Locating the biaxial strain in the (001) plane at which CoNiIrSi6 (I4mm) attains a required density

The aim here is to find the biaxial strain in the (001) plane for which CoNiIrSi6 (I4mm) has a density of 6.137 g/cm³, to within 0.010 g/cm³. Calculations were carried out with SIESTA 5.4.2 at the PBE level. Runs are available at -3, -1.5, 0, +1.5 and +3 % and at no other settings.

The initial setting of 0 % results in 6.272 g/cm³. Because stretching a crystal usually lowers its density, a result that is too high points towards +1.5 %. The calculation at that setting gives 6.206 g/cm³.

From the last two runs, a linear estimate puts the target at approximately +3.1 %. At +3 %, the closest available setting, the value is 6.137 g/cm³. As this falls within the tolerance, the search stops, having taken three runs in total.